Calculations with WC in SIESTA 5.4.2 are used to search 9 crystals of space group Imm2 for one with a minimum direct gap of 0.64 eV, within 0.10 eV. Only one candidate is calculated at a time. Prior to these calculations, each crystal structure was relaxed with PBEsol. The search is guided by the mean atomic mass, which is known for each candidate and given in the table below.

```
candidate      mean atomic mass (u)
Al5SbAs2P2                       47
Si5Ge                            36
ZnCdHgTe3                       127
BaSrPdO3                         63
Si2GeSn3N8                       43
Na3LiAgBr2Cl3                    45
CaHfAl2O6                        37
AlIn2As3                         80
AlGa2Sb2As                       81
```

Earlier results for crystals of space group Imm2 show that those with a higher mean atomic mass mostly have a smaller minimum direct gap. This is used to guide the choice of the next candidate. For Na3LiAgBr2Cl3, taken first, the minimum direct gap comes out as 3.12 eV. Since the result exceeds the target, the next candidate should have a higher mean atomic mass. AlGa2Sb2As is chosen (81 u), and 0.23 eV is obtained. A straight line through the last two results puts the target at a mean atomic mass of about 76 u. Of the remaining candidates, AlIn2As3 comes nearest (80 u), and it gives 0.39 eV. As the result is too low, BaSrPdO3 is taken next, its mean atomic mass of 63 u being lower. The calculation gives 0.58 eV. The search is concluded here, as this crystal gives the required value.